### Looking through crystals that contain scandium for a target maximum zone-centre phonon frequency without LO shift

Here is how I searched the 10 crystals that contain scandium for one with a maximum zone-centre phonon frequency without LO shift of 572 cm⁻¹, to within 20 cm⁻¹. Each maximum zone-centre phonon frequency without LO shift was calculated separately with PET-OMat-S in UPET.

Each candidate's bulk modulus was already available from earlier calculations, and the table below lists them.

| candidate | structure | bulk modulus (GPa) |
|---|---|---|
| ScGaInBN4 | P2/m | 111.17 |
| ScAl2GaN4 | R-3m | 219.07 |
| ScN | rock salt | 195.78 |
| Li2ScTiRh4 | R-3m | 132.38 |
| ErSc | WC type | 42.83 |
| ScPdSb | half-Heusler | 101.86 |
| Sc2AlGa2N5 | R3m | 199.83 |
| Ba4Y2ScGaSe10 | Cm | 30.41 |
| Sc2InN3 | Immm | 179.41 |
| ScTaGe2Te2 | P4mm | 83.66 |

For crystals that contain scandium, earlier results show the bulk modulus and maximum zone-centre phonon frequency without LO shift mostly rise together: where the bulk modulus is higher, the maximum zone-centre phonon frequency without LO shift is mostly higher as well. That guided the choice. The first candidate was ScN, with a maximum zone-centre phonon frequency without LO shift of 278 cm⁻¹. That is too low, so next I took a crystal with a higher bulk modulus: ScAl2GaN4, whose bulk modulus is 219.07 GPa. It gave 735 cm⁻¹. On a straight line through the previous two points the target falls at a bulk modulus of about 210.76 GPa. Taking the nearest candidate left, Sc2AlGa2N5 (199.83 GPa), gave 700 cm⁻¹. We have now finished three runs without finding a suitable crystal. Taken together, the search rule and the results suggest a bulk modulus somewhere between 195.78 GPa and 199.83 GPa, with 572 cm⁻¹ as the value we were after, but there is no candidate left to try in that range. For reference, the closest value came from Sc2AlGa2N5, which gave 700 cm⁻¹.